Adjustment of strain along [111] under uniaxial stress for a prescribed mean nearest-neighbour distance of Ge (diamond)

The strain along [111] under uniaxial stress at which the mean nearest-neighbour distance of Ge (diamond) comes to 2.4142 Å, within 0.0020 Å, is sought. Calculations were performed with Tersoff in LAMMPS. No settings other than -2.4, -1.2, 0, +1.2 and +2.4 % were considered in the calculations.

At 0 %, the first run yields 2.4494 Å.

The next run used -2.4 %, which gave 2.4150 Å. This setting was chosen on the side indicated by physics, since stretching a crystal usually moves its atoms apart and the preceding value was too high.

The deviation from the target is within the tolerance. The search was therefore closed.